Runs with rev-vdW-DF2 in CP2K determine at which pressure the mean nearest-neighbour distance of ZrSnSe4 (Cmmm) comes to 2.680 Å, within 0.004 Å. The available settings are limited to 0, 1.5, 3, 4.5 and 6 GPa.

The first run, at 3 GPa, gives 2.653 Å. The value so far is too low. Since pressure usually brings the atoms closer together, the next run uses 0 GPa, which gives 2.687 Å. Since the target falls between the results at 0 GPa and 3 GPa, the next run is at 1.5 GPa: 2.669 Å. The search ends without a match. The results for 0 GPa and 1.5 GPa, which are neighbours, bracket 2.680 Å, yet both fall outside the tolerance. The closest is 0 GPa at 2.687 Å, and linear interpolation puts the target near 0.6 GPa.

The runs, in the order in which they were carried out, are as follows.

| pressure (GPa) | mean nearest-neighbour distance (Å) |
|---|---|
| 3 | 2.653 |
| 0 | 2.687 |
| 1.5 | 2.669 |